The target is a maximum zone-centre phonon frequency without LO shift of 411.8 cm⁻¹, within 30.0 cm⁻¹. There are 17 crystals that contain lithium to choose from. Candidates are calculated one by one, using PBE in VASP 6.6.1.

We start from known values. Earlier calculations give the volume per atom of all candidates, listed here.

<table>
<tr><th>candidate</th><th>structure</th><th>volume per atom (Å³)</th></tr>
<tr><td>LiInS2</td><td>I-42d</td><td>23.3</td></tr>
<tr><td>Li5InP</td><td>P4/mmm</td><td>17.7</td></tr>
<tr><td>Li2CdSiSe4</td><td>I-4</td><td>24.9</td></tr>
<tr><td>NaLiSe</td><td>half-Heusler</td><td>22.8</td></tr>
<tr><td>LiZn</td><td>Fd-3m</td><td>14.7</td></tr>
<tr><td>LiGaC</td><td>P6_3/mmc</td><td>12.6</td></tr>
<tr><td>Li2MgPbP2O8</td><td>P-3</td><td>11.1</td></tr>
<tr><td>LiZr2SbO6</td><td>P4/mmm</td><td>14.0</td></tr>
<tr><td>LiAuTe</td><td>Fddd</td><td>26.9</td></tr>
<tr><td>LiGaO2</td><td>P6_3/mmc</td><td>11.2</td></tr>
<tr><td>CaLiMg2</td><td>P4/mmm</td><td>25.8</td></tr>
<tr><td>LiZnPS4</td><td>I-4</td><td>21.9</td></tr>
<tr><td>Li2LaCd</td><td>Heusler</td><td>23.4</td></tr>
<tr><td>LiTa2AgO6</td><td>R3</td><td>11.9</td></tr>
<tr><td>LiBr</td><td>rock salt</td><td>20.9</td></tr>
<tr><td>LiNbS2</td><td>P6_3/mmc</td><td>15.9</td></tr>
<tr><td>LiNbTeO6</td><td>R3</td><td>11.7</td></tr>
</table>

Earlier results for crystals that contain lithium show a trend. Those with a larger volume per atom mostly have a lower maximum zone-centre phonon frequency without LO shift. This guides the choice. Start with Li2LaCd. The calculation gives 279.4 cm⁻¹. The value falls short. So the search moves to a smaller volume per atom. Next is LiBr, with 20.9 Å³. It yields 141.8 cm⁻¹. Against the rule of thumb, LiBr moved the result away from the target. The volume per atom is not the only factor. The search continues. Since the value is too low, LiZn is chosen next for its smaller volume per atom of 14.7 Å³. It yields 390.6 cm⁻¹. This is the crystal we were looking for.